The aim is to find the pressure at which the lattice parameter c of WSe2 (P6_3/mmc) reaches 11.8193 Å, to within 0.0200 Å. This is determined from calculations with GFN1-xTB in tblite. The settings open to calculation are limited to 0, 1.5, 3 and 6 GPa.

The search begins at 0 GPa, which gives 12.1184 Å. At this stage the result is too high. It is known that pressure usually shortens the lattice parameters, so the search moved to 3 GPa, which gave 11.8172 Å.

This lies within the tolerance, so the search ends here. An interpolation between the runs puts the point of exactly 11.8193 Å at roughly 2.98 GPa.